### The refractive index of crystals that contain sulfur and the choice of a crystal

The task is to find which of 11 crystals that contain sulfur has a refractive index of 2.1, within 0.1. The refractive index is calculated with PBE+D3(BJ) in VASP 6.6.1, one candidate at a time. The following table gives, for each candidate, the minimum direct gap obtained in earlier calculations.

```
candidate,structure,minimum direct gap (eV)
ZrHfS4,P-3m1,1.4
BeSnS2,Cm,2.2
MoS2,P6_3/mmc,1.7
BiSI,Pnma,1.8
Al2SeS,P-6m2,2.3
W2TeS3,Pmc2_1,1.2
Al2SeS,P6_3mc,2.4
MoS2,R3m,1.8
AlPS4,P222,2.6
Al4Se3S,P3m1,2.2
SiS2,P4_2/nmc,1.9
```

For crystals that contain sulfur, previous results indicate that the minimum direct gap and the refractive index tend to move in opposite directions, those with a larger minimum direct gap mostly having a lower refractive index. We use this to pick candidates.

We begin with Al4Se3S and obtain 2.6. To bring the value down, we move to a larger minimum direct gap and take AlPS4, at 2.6 eV. The calculation gives 2.1. This crystal is therefore the one we were looking for.